At which pressure does the minimum direct gap of MgF2 (rutile) reach 11.80 eV within 0.03 eV? Determined by calculations with G0W0@PBEsol in VASP 6.6.1. Structures were relaxed beforehand with r2SCAN. Only the settings 0, 2.5, 5 and 10 GPa are available for runs.

The first run, at 0 GPa, gives 11.51 eV. With the value from the extreme setting too low, the search moves inward to 2.5 GPa, which gives 11.67 eV. The last two runs, joined by a straight line, put the target near 4.5 GPa. At 5 GPa, the closest setting available: 11.79 eV. The search is complete after three runs, as this result lies within tolerance.